## Tuning ZrTiNb2Si4 (Pmm2) to a chosen lattice parameter c by varying the pressure

Using VASP 6.6.1 with PBE, we search for the pressure at which ZrTiNb2Si4 (Pmm2) has a lattice parameter c of 4.4784 Å, to within 0.0080 Å. Runs can be done at 0, 2.5, 5 and 10 GPa, but not at any setting in between or beyond.

At 0 GPa, the first result is 4.6402 Å. Physics helps here: pressure usually shortens the lattice parameters. As the current value is too high, we move to 2.5 GPa. The result is 4.5876 Å. A straight line through the last two runs reaches the target at about 7.7 GPa. The nearest available setting is 10 GPa, which gives 4.4742 Å. That falls close enough to 4.4784 Å, and the search is done.